In this example, the biaxial strain in the (001) plane is sought at which the volume per atom of HfNbO4 (P-4m2) reaches 11.134 Å³, within 0.030 Å³. The question is answered by calculations with PBE in VASP. The choice of settings is limited, since a run can be set up only at -2, -1, 0, +1 and +2 %.

To begin with, a calculation is made at 0 %. It gives 10.984 Å³. A value that is too low has been obtained. As stretching a crystal usually gives it more volume, the next run is made at +1 %. This run yields 11.152 Å³. The difference from the target, 11.134 Å³, is now within the tolerance, so the search can be ended. By interpolation between the runs, a value of exactly 11.134 Å³ is expected at about +0.89 %.